The question is which biaxial strain in the (0001) plane brings the strain normal to the plane of Al2O3 (R-3c) to −0.42 %, within 0.09 %. Runs with PBE+D3(BJ) in CP2K 2026.2 are used to find it. The calculations are available only at the following settings: -2, -1, +1 and +2 %.

The search begins at −1 %, which gives 0.45 %. The value obtained so far was too high. It is known that a crystal that is stretched in a plane usually gets thinner across it. The next run therefore used +2 %, on the side this points to. It gave −0.88 %. A linear estimate puts the target at roughly +1.0 %. The nearest setting, +1 %, gives −0.44 %. This value is within the tolerance. The search ends after three runs.